## Crystals of three elements: picking one by its maximum zone-centre phonon frequency without LO shift

Out of 13 crystals of three elements, we look for one with a maximum zone-centre phonon frequency without LO shift of 786.6 cm⁻¹, within 20.0 cm⁻¹, and compute the maximum zone-centre phonon frequency without LO shift one candidate at a time with MACE-MPA-0 in MACE 0.3.16.

Earlier calculations tell us the mean nearest-neighbour distance of all the candidates. Let us write them down.

```
candidate	structure	mean nearest-neighbour distance (Å)
MgTiO3	Cm	1.94
Sc3PO7	R3m	1.81
Li6ZnCl8	Fm-3m	2.54
Fe2Ni2Pt	Cm	2.52
CoIrRu2	P3m1	2.60
Al3CuRu	I4mm	2.57
CoNiSn4	P4/mmm	2.69
Al6Co5Rh	P4/mmm	2.48
TiRu2W	P4/mmm	2.64
Ge3PbO8	C2/m	1.94
LuWO4	Cmmm	2.03
Co3Ag3Sn2	Pmm2	2.65
ZnMoN2	P6_3/mmc	2.16
```

Here the mean nearest-neighbour distance helps us. For crystals of three elements, earlier results show that a larger mean nearest-neighbour distance mostly means a lower maximum zone-centre phonon frequency without LO shift, so we pick candidates accordingly.

Our first calculation, for LuWO4, gives a maximum zone-centre phonon frequency without LO shift of 760.9 cm⁻¹. The result is below the target, so we go for a smaller mean nearest-neighbour distance. With MgTiO3, at 1.94 Å, we get 779.9 cm⁻¹. So this is the crystal we are looking for, and we stop after two runs.